Looking through crystals that contain calcium for the volume per atom we are after

Take 12 crystals that contain calcium. We look for a volume per atom of 23.721 Å³, with a tolerance of 0.800 Å³. We calculate one crystal after another with PET-OMat-S in UPET. Before any run, we have the mean atomic mass of each candidate. It is listed below.

| candidate | structure | mean atomic mass (u) |
|---|---|---|
| CaBiI | Fmmm | 125 |
| CaSnF6 | R-3 | 34 |
| BaCaF4 | R-3m | 42 |
| Sr2CaWO6 | Fm-3m | 50 |
| Ca3Ag3Sb2P | P-6 | 80 |
| Ca2I3Br | C2/m | 90 |
| Ca2PbN2 | I4/mmm | 63 |
| CaSe | rock salt | 60 |
| Ca2Pd2Ge | Fdd2 | 73 |
| CaMnCoP2 | I-4m2 | 43 |
| Ca2Sn | Pnma | 66 |
| Ca2PI | R-3m | 60 |

Among crystals that contain calcium, earlier results link the two properties. A higher mean atomic mass mostly comes with a larger volume per atom. That guides the next choice.

1. We start with CaSnF6. The result is 18.387 Å³.
2. That is too low. So we want a crystal whose mean atomic mass is higher. We take Sr2CaWO6, with a mean atomic mass of 50 u. It gives 14.663 Å³.
3. The result for Sr2CaWO6 moved away from the target. That goes against the rule of thumb. So the mean atomic mass is not all that matters. We fell short. So we pick Ca3Ag3Sb2P, which has a higher mean atomic mass of 80 u. The result is 23.547 Å³.

This meets 23.721 Å³ within the tolerance. So the search has found its crystal.